### Choosing among crystals of space group F-43m by their Debye temperatures

Which of 12 crystals of space group F-43m has a Debye temperature of 476 K, within 10 K? The Debye temperature is calculated with PET-OMat-S in UPET, one candidate at a time. We begin from earlier calculations, which give the following volume per atom for the candidates.

| candidate | volume per atom (Å³) |
|---|---|
| Li2CuGe | 13.202 |
| TiMnAlPt | 13.709 |
| Mn4GeS8 | 16.391 |
| TiCo4W | 12.061 |
| LiInCdNi | 16.226 |
| Hf5SnN8 | 13.361 |
| FeMo4S8 | 18.021 |
| Nb4FeS8 | 19.585 |
| CsRbSnI6 | 47.718 |
| FeCoRuGe | 12.763 |
| Al4GaHgSe8 | 23.546 |
| CdAu5 | 19.738 |

The choice is guided by earlier results for crystals of space group F-43m, in which a larger volume per atom mostly comes with a lower Debye temperature.

We begin with FeMo4S8. Its Debye temperature comes out as 289 K. Since the value is too low, we choose TiCo4W, whose volume per atom is smaller, at 12.061 Å³. Its result is 483 K. Since this result lies within the tolerance, this crystal is the one sought.